At which biaxial strain in the (0001) plane does the minimum direct gap of ZnGeN2 (R-3m) reach 2.323 eV, within 0.030 eV? This is determined by calculations with HSE06@PBE in GPAW 26.7.0. The structures used here were obtained beforehand by relaxation with PBEsol. No settings other than -2.4, -1.2, 0, +1.2 and +2.4 % were considered in the calculations.

The value obtained in the first run, at -2.4 %, is 2.459 eV. A value that was too high was obtained in the first run, which used one of the two extreme settings. The remaining candidates all lay on one side, and 0 % was taken next. The result was 2.211 eV. The last two runs, joined by a straight line, place the target at about -1.1 %. At -1.2 %, the nearest setting available, 2.337 eV is obtained. The target 2.323 eV is thereby reached within the tolerance, and no further runs were made.